Calculations with PBE in CP2K are made for one candidate after another, to find which of 14 crystals that contain oxygen has a band gap of 2.5 eV within 0.1 eV. The table below lists the mean nearest-neighbour distance for each candidate, taken from earlier calculations.

```
candidate   structure  mean nearest-neighbour distance (Å)
Mg3SnO4         Pm-3m                                2.311
K2ZrAlBO6         R3m                                1.830
ScCuW2O8         C2/c                                1.893
Ce2ZrO6          Immm                                2.265
SiGeO4           Imm2                                1.651
Zr2AlTlO6        Amm2                                1.987
Ti3Pb3S2O2         C2                                2.309
La2MoO6         I-42m                                2.076
KNbO3             R3m                                2.073
HfSn3O8          Cmmm                                2.090
Lu3AlO6            Cm                                2.010
SrTiO3         P4/mbm                                2.134
NaTaO3            R3c                                2.057
In2GeSnO6          R3                                2.043
```

For crystals that contain oxygen, previous results indicate that the band gap is mostly smaller where the mean nearest-neighbour distance is larger. Candidates are chosen accordingly. Starting with SiGeO4, the result is 3.8 eV. The result exceeds the target, so the search turns to a larger mean nearest-neighbour distance. With K2ZrAlBO6, whose mean nearest-neighbour distance is 1.830 Å, the value is 3.5 eV. As the value is above the target, Zr2AlTlO6 is tried next, having a larger mean nearest-neighbour distance (1.987 Å). It yields 2.8 eV. Drawing a straight line through the two latest results gives a mean nearest-neighbour distance of about 2.054 Å. NaTaO3, with 2.057 Å, is closest among those left and yields 2.7 eV. A linear estimate places the target at a mean nearest-neighbour distance of about 2.197 Å. Among the remaining candidates, SrTiO3 is nearest with 2.134 Å, and its result is 1.8 eV. The last two results, joined by a straight line, point to a mean nearest-neighbour distance near 2.074 Å. The closest remaining candidate, KNbO3 (2.073 Å), gives 2.5 eV. This crystal is the one sought, and the search ends here.